## Finding the share of Ti replaced by Hf at which TiC (rock salt) reaches a target transverse speed of sound

I looked for the share of Ti replaced by Hf that brings the transverse speed of sound of TiC (rock salt) to 4.0 km/s, within 0.1 km/s, using PBEsol in VASP and trying one setting after another. The settings open to us are 0, 25, 50, 75 and 100 %, and no other values can be run.

I started at 100 % and got 3.8 km/s. Because the run at the end of the range already gave too low a value, the remaining candidates all lay on one side of it. Of those, 75 % was next, and it gave 4.1 km/s. Since this lies within the tolerance, the search was complete after two runs. Exactly 4.0 km/s would lie at about 83.3 %, going by an interpolation between the runs.